The task is to find the pressure at which the volume per atom of ZrO2 (P4_2/nmc) reaches 11.423 Å³, to within 0.020 Å³. Calculations with PBE in VASP are used to answer it. For this study, calculations are possible at 0, 2, 4 and 6 GPa and at no other setting.

The initial run was made at 6 GPa and gave 11.162 Å³.

With the current result too low, the search moves to 2 GPa, because pressure lowers the volume per atom. The new value is 11.409 Å³.

This meets the target of 11.423 Å³ within tolerance. The search is complete after two runs.